At what pressure does the density of Ba2TiSnO6 (Fm-3m) reach 6.906 g/cm³, within 0.010 g/cm³? Calculations with PBEsol in VASP are used to answer this. Calculations are available only at 0, 2, 4, 6 and 8 GPa.

The first run, at 4 GPa, gives 6.829 g/cm³. Given that pressure raises the density and that the present value is too low, the next run uses 6 GPa. Its result is 6.902 g/cm³. This meets the target of 6.906 g/cm³ within the tolerance, and no further runs are needed.